### Looking through crystals of space group P1 for a given band gap

Which of these 8 crystals of space group P1 has a band gap of 3.1 eV, within 0.1 eV? The band gap is calculated for one candidate at a time with r2SCAN0 in VASP 6.6.1. The crystal structures were relaxed beforehand with r2SCAN.

The candidates and their known mean atomic mass are as follows.

| candidate | mean atomic mass (u) |
|---|---|
| Cd2GeSnAsP3 | 73.0 |
| Na3AgGe2S6 | 42.9 |
| Ga2CuAgTe3Se | 96.6 |
| ZnCu2SnSe3S | 72.5 |
| NaAg3Ge2S6 | 57.0 |
| GaIn5As2P4 | 76.5 |
| Ga2CuAgSe4 | 78.3 |
| ScInSiGeO7 | 33.9 |

We can use a trend seen before in crystals of space group P1: a higher mean atomic mass mostly comes with a smaller band gap. It points to the next candidate.

The first candidate is Na3AgGe2S6. Its band gap comes out at 3.6 eV.

Since the result is too high, we turn to NaAg3Ge2S6, which has a higher mean atomic mass (57.0 u). It gives 3.1 eV.

That matches 3.1 eV within the tolerance, so this is our crystal.